Calculations with PET-MAD-S 1.6+D3(BJ) in UPET 0.3.1, done one candidate at a time, were used to find which of 10 crystals that contain sulfur has an elastic constant C11 of 95.13 GPa, within 3.00 GPa.

Each candidate already has a calculated volume per atom from earlier work. These are the values:

```json
[
  {"candidate": "K5CuS3", "structure": "P-62m", "volume per atom (Å³)": 30.7},
  {"candidate": "ZrHfTi2S8", "structure": "P3m1", "volume per atom (Å³)": 20.8},
  {"candidate": "HfSn3SeS7", "structure": "P3m1", "volume per atom (Å³)": 23.3},
  {"candidate": "NbAg3S4", "structure": "P-43m", "volume per atom (Å³)": 27.2},
  {"candidate": "HfSn4Se2S8", "structure": "P3m1", "volume per atom (Å³)": 23.5},
  {"candidate": "GaCuTeS", "structure": "R3m", "volume per atom (Å³)": 22.4},
  {"candidate": "Zn4HgSe2S3", "structure": "R3m", "volume per atom (Å³)": 21.7},
  {"candidate": "Al4Se3S", "structure": "P3m1", "volume per atom (Å³)": 24.1},
  {"candidate": "SnS2", "structure": "CdI2 type", "volume per atom (Å³)": 22.9},
  {"candidate": "Cd2TeS", "structure": "P3m1", "volume per atom (Å³)": 29.5}
]
```

The choice is guided by earlier results for crystals that contain sulfur, where a larger volume per atom mostly came with a lower elastic constant C11.

I started with NbAg3S4. Result: 55.58 GPa. The result is too low. HfSn4Se2S8, whose volume per atom is 23.5 Å³ and so smaller, gives 126.60 GPa. A linear estimate through the last two runs gives about 25.1 Å³ in volume per atom. The closest candidate not yet run is Al4Se3S, at 24.1 Å³. It gives 104.24 GPa. Result after three runs: no hit. Based on the values so far and the search rule, the crystal being sought should have a volume per atom between 24.1 Å³ and 27.2 Å³, but none of the untried candidates falls in that range. Closest was Al4Se3S at 104.24 GPa.